Determination of the biaxial strain in the (100) plane at which MgZn3O4 (Cm) attains a target maximum zone-centre phonon frequency without LO shift

The aim is to find the biaxial strain in the (100) plane at which the maximum zone-centre phonon frequency without LO shift of MgZn3O4 (Cm) equals 674.2 cm⁻¹ to within 2.0 cm⁻¹. Calculations were performed with rigid-ion Morse in LAMMPS 22 Jul 2025. The computed settings are restricted to -2.4, -1.2, 0, +1.2 and +2.4 %.

The search starts at 0 %, with a result of 650.8 cm⁻¹.

The result lies below the target. A second run at -1.2 %, needed to establish the direction, gives 661.4 cm⁻¹.

A straight line through the last two runs reaches the target at about -2.6 %. The nearest available setting is -2.4 %, which gives 673.5 cm⁻¹.

With this result inside the tolerance, the search is complete. It required three runs.